Aim of these runs: find the share of Te replaced by Se at which the volume per atom of CaTe (rock salt) comes to 27.387 Å³ within 0.300 Å³. Method: LDA, program: CP2K. Runs are possible at 0, 25, 50, 75 and 100 % only, so I have to work with those points.

First run at 25 %: 28.907 Å³. Too high, and the direction is unknown after one run. Second run at 0 %: 30.222 Å³. A straight line through the last two runs reaches the target at about 54 %. The nearest available setting is 50 %, which gives 27.533 Å³. That is inside the tolerance, and I need no further runs.